## Matching a prescribed density of states near the Fermi level within a set of crystals of space group R-3m that contain ruthenium

Which of 9 crystals of space group R-3m that contain ruthenium has a density of states near the Fermi level of 0.96 states/eV per atom, within 0.04 states/eV per atom, is settled here by calculating the candidates one after another with r2SCAN in VASP 6.6.1. All calculations start from structures relaxed earlier with PBEsol.

Each candidate's mean atomic mass is known in advance, as the following table shows.

| candidate | mean atomic mass (u) |
|---|---|
| CoRu | 80.00 |
| MnAl2Pt4Ru | 123.79 |
| TaRu | 141.01 |
| CoRuMo4 | 90.63 |
| NiRuSi4 | 45.35 |
| RuWN2 | 78.23 |
| MnRu3 | 89.54 |
| NiRuGe4 | 75.05 |
| Al4CoNiRu2 | 53.46 |

For crystals of space group R-3m that contain ruthenium, earlier results indicate that a higher mean atomic mass usually comes with a higher density of states near the Fermi level. The search uses this as a guide. The first candidate is Al4CoNiRu2, with a density of states near the Fermi level of 0.19 states/eV per atom. Since the value is too low, a crystal with a higher mean atomic mass is chosen next. This is MnAl2Pt4Ru, with 123.79 u, and it gives 0.69 states/eV per atom. With the value too low, TaRu follows, having a higher mean atomic mass of 141.01 u. It gives 1.09 states/eV per atom. After three runs, the search ends without a match. Going by the results so far and the rule that guided the search, the wanted crystal should have a mean atomic mass between 123.79 u and 141.01 u, yet none of the untried candidates falls in that range. The closest result was that of TaRu, with 1.09 states/eV per atom.